In this example, runs with PET-MAD-S 1.6+D3(BJ) in UPET 0.3.1 are made at different settings of share of Se replaced by S until the mean nearest-neighbour distance of HfPtSe4 (single layer) lies within 0.0060 Å of 2.4905 Å. For this question, the available settings are 0, 12.5, 62.5, 87.5 and 100 % only.

A first calculation at 100 % gives 2.4442 Å. An extreme setting was used first, and the value it produced is below the target. Because no setting lies further out, the search proceeds inward to 87.5 %, which gives 2.4603 Å. A linear estimate gives about 64 %. The next run uses the nearest available setting, 62.5 %, and yields 2.4902 Å. Since this value is within the tolerance, no further run is needed. In total, the search took three runs.